Which of these 14 films with (100) faces has a minimum direct gap of 1.2 eV, within 0.1 eV? We calculate the minimum direct gap for one candidate at a time, using PBE in VASP 6.6.1.

Earlier calculations give us the mean nearest-neighbour distance of every candidate, listed here:

| candidate | crystal structure | film | mean nearest-neighbour distance (Å) |
|---|---|---|---|
| Na4ZrCO6(100) | C2 | 14.0 Å | 1.826 |
| InTe(100) | I4/mcm | 12.9 Å | 3.020 |
| SnO2(100) | I4/m | 5.4 Å | 2.053 |
| Cd3Se2S(100) | Imm2 | 8.6 Å | 2.561 |
| GaIn2As2P(100) | I-4m2 | 6.3 Å | 2.547 |
| Mg4ZnS5(100) | C2/m | 10.6 Å | 2.406 |
| Al3Ga2Sb4As(100) | Imm2 | 4.3 Å | 2.589 |
| In3Sb2As(100) | Imm2 | 4.6 Å | 2.707 |
| Y2Si3N4O3(100) | P-42_1m | 3.8 Å | 1.784 |
| MgNb2O6(100) | P-42_1m | 9.5 Å | 1.879 |
| Ga3SbAsP(100) | Imm2 | 8.2 Å | 2.460 |
| GaIn2N3(100) | I-4m2 | 5.2 Å | 2.033 |
| LiNO2(100) | Imm2 | 9.9 Å | 1.447 |
| CdHg4Te5(100) | I-4m2 | 9.4 Å | 2.814 |

To choose well, we use what earlier results show for films with (100) faces, namely that a larger mean nearest-neighbour distance mostly comes with a smaller minimum direct gap.

Our first candidate, GaIn2As2P(100), gives 0.8 eV. We are below the target, which points to a smaller mean nearest-neighbour distance. The next candidate is Mg4ZnS5(100), with a mean nearest-neighbour distance of 2.406 Å, and it gives 1.2 eV. This is the one we were after, with the target of 1.2 eV met, and the search ends after two runs.